**Biaxial strain in the (0001) plane at which MoSeS (P6_3mc) attains the wanted minimum direct gap**

For MoSeS (P6_3mc), the biaxial strain in the (0001) plane giving a minimum direct gap of 1.36 eV within 0.01 eV is located with LDA calculations in SIESTA 5.4.2. Structures relaxed beforehand with rev-vdW-DF2 were used. The settings available for runs are limited to -1, 0, +1 and +2 %.

A first run is made at 0 %, giving 1.55 eV. Since the result is too high and one run does not show the direction, -1 % is tried next. The result is 1.66 eV.

A straight line through the last two runs reaches the target at about +1.7 %. The nearest available setting is +2 %, which gives 1.36 eV. The search ends at +2 %, where 1.36 eV is obtained, meeting the target of 1.36 eV after three runs.